# Selection among crystals that contain aluminium of a crystal with a prescribed band gap

The aim is to identify, among 9 crystals that contain aluminium, one with a band gap of 1.98 eV within 0.09 eV. The candidates are calculated one after the other with B3PW91 in PySCF. The crystal structures had been relaxed beforehand with PBEsol.

The table below lists the known mean atomic mass of each candidate.

| candidate | structure | mean atomic mass (u) |
|---|---|---|
| AlInP2 | P-4m2 | 51 |
| AlCuTe2 | P3m1 | 86 |
| AlSb | zinc blende | 74 |
| Sc2AlGaN4 | P3m1 | 30 |
| Al2SbAs | P-4m2 | 63 |
| InAlN2 | P3m1 | 42 |
| Al3Sb2As | I-4m2 | 67 |
| AlInAsP | R3m | 62 |
| AlN | wurtzite | 20 |

Among crystals that contain aluminium, earlier results indicate that the band gap is mostly smaller where the mean atomic mass is higher. The candidates are selected with this in mind.

The search begins with AlCuTe2, and its band gap is found to be 0.00 eV. This result is too low, so a crystal with a lower mean atomic mass is taken next: AlInAsP, with a mean atomic mass of 62 u. It gives 2.36 eV. A straight line through the last two points meets the target at a mean atomic mass of about 66 u. The candidate nearest to this among those left is Al3Sb2As (67 u), which gives 1.99 eV. The target of 1.98 eV is met within the tolerance, and the search among the crystals ends here.